### Screening crystals of space group P-6m2 that contain fluorine for a target band gap

Aim: among 16 crystals of space group P-6m2 that contain fluorine, find one with a band gap of 1.6 eV, within 0.1 eV. Candidates are calculated one by one with r2SCAN in VASP. Candidates and their formation energy from prior calculations:

| candidate | formation energy (eV/atom) |
|---|---|
| SrAgCO3F | -2.02 |
| NaSrCO3F | -2.51 |
| KZnCO3F | -1.87 |
| Zn2PF | -1.02 |
| RbCaCO3F | -2.62 |
| RbCdCO3F | -1.90 |
| KSrGeO3F | -2.37 |
| NaCdCO3F | -1.86 |
| NaZnCO3F | -1.89 |
| KCdGeO3F | -1.61 |
| RbZnCO3F | -1.80 |
| KCdCO3F | -1.93 |
| KSrCO3F | -2.62 |
| KMnCO3F | -2.07 |
| CsCdCO3F | -1.85 |
| KBaGeO3F | -2.36 |

The choice of candidate relies on earlier results for crystals of space group P-6m2 that contain fluorine, in which a higher formation energy mostly came with a smaller band gap.

First candidate: NaSrCO3F, with a band gap of 4.2 eV. A higher formation energy should lower the result. Candidate KCdGeO3F (-1.61 eV/atom) gives 1.5 eV. This crystal meets the target within tolerance, found after two runs. End of search.